### Matching a chosen band gap within crystals of space group P3m1 that contain nitrogen

One at a time, 10 crystals of space group P3m1 that contain nitrogen are calculated with PBEsol in Elk until one has a band gap of 4.053 eV, within 0.060 eV.

Known in advance for every candidate is its mean atomic mass, given here.

```json
[
  {"candidate": "ScAlGaN3", "mean atomic mass (u)": 30.6},
  {"candidate": "InAlN2", "mean atomic mass (u)": 42.5},
  {"candidate": "AlBN2", "mean atomic mass (u)": 16.5},
  {"candidate": "AlGaAsN", "mean atomic mass (u)": 46.4},
  {"candidate": "ZrNbN", "mean atomic mass (u)": 66.0},
  {"candidate": "ScGaInN3", "mean atomic mass (u)": 45.3},
  {"candidate": "AlInSbN", "mean atomic mass (u)": 69.4},
  {"candidate": "Al2PN", "mean atomic mass (u)": 24.7},
  {"candidate": "TaNbCN", "mean atomic mass (u)": 75.0},
  {"candidate": "GaInN2", "mean atomic mass (u)": 53.1}
]
```

Among crystals of space group P3m1 that contain nitrogen, a higher mean atomic mass has mostly gone with a smaller band gap in earlier results. The search uses this as a guide, within crystals of space group P3m1 that contain nitrogen.

The search starts with Al2PN, whose band gap comes out at 0.000 eV. The result falls short. Choosing a lower mean atomic mass leads to AlBN2 (16.5 u), which gives 4.032 eV. This is the crystal that was looked for, so the search ends here.